**Determination of the share of Hg replaced by Mg at which CdHg3Te3S (Pmm2) attains a specified formation energy**

The question considered is which share of Hg replaced by Mg brings the formation energy of CdHg3Te3S (Pmm2) to -0.2269 eV/atom, with a tolerance of 0.0300 eV/atom. It is answered by MACE-MPA-0 calculations in MACE. Results exist for the settings 0, 33.3, 66.7 and 100 % only. Intermediate settings were not computed.

A first calculation at 66.7 % gives -0.6589 eV/atom.

As the result falls short of the target and its dependence is not yet known, a further run is made at 0 %. It gives -0.2384 eV/atom. The result is close enough to -0.2269 eV/atom, so no further runs are needed. The search took two runs.